# Finding a crystal with a wanted maximum gap near the Fermi level among point defects in crystals that contain phosphorus

This search goes through 13 point defects in crystals that contain phosphorus to find one with a maximum gap near the Fermi level of 0.7 eV, within 0.1 eV. The maximum gap near the Fermi level is calculated with GFN1-xTB in tblite, one candidate at a time.

Since the change in volume per atom of each candidate was calculated earlier, we can list it right away:

| candidate | crystal structure | defect | change in volume (%) |
|---|---|---|---|
| B3AsP2 | Pmm2 | Ge-doped, cell of 24 atoms | 5.54 |
| B3P2N | Cmc2_1 | S-doped, cell of 48 atoms | 3.63 |
| B2PN | R3m | Ga-doped, cell of 52 atoms | 3.83 |
| B3As2P | Imm2 | S-doped, cell of 30 atoms | -0.75 |
| GaB4P5 | Cm | Si-doped, cell of 30 atoms | 0.42 |
| BP | I-4m2 | As-doped, +1.6% biaxial strain in the (001) plane, cell of 32 atoms | 0.30 |
| B6AsP5 | Cm | C-doped, cell of 36 atoms | -3.18 |
| B6PN5 | P31m | 16.7% C | -1.99 |
| GaB4P2N3 | R3m | Al-doped, cell of 40 atoms | -0.40 |
| B4P3N | P-43m | Se-doped, cell of 32 atoms | 1.04 |
| B5As2P3 | Imm2 | 6.67% S | -0.17 |
| B6P5N | Cm | 20% S | 0.35 |
| B3PN2 | Cmc2_1 | 5.56% Si | 3.45 |

What do earlier results for point defects in crystals that contain phosphorus tell us? Mostly, a larger change in volume per atom goes together with a smaller maximum gap near the Fermi level, and we will let this guide the choice.

First on the list is As-doped BP, which gives a maximum gap near the Fermi level of 1.9 eV.

Because the result is too high, we choose B3PN2 with 5.56% Si, whose change in volume per atom of 3.45 % is larger. Its result is 1.9 eV.

The value lies above the target. A crystal with a larger change in volume per atom is therefore next: Ge-doped B3AsP2, whose change in volume per atom is 5.54 %. It gives 0.3 eV.

Because the result is too low, we choose Ga-doped B2PN, whose change in volume per atom of 3.83 % is smaller. Its result is 0.7 eV.

Here we have found the crystal we wanted, after four runs.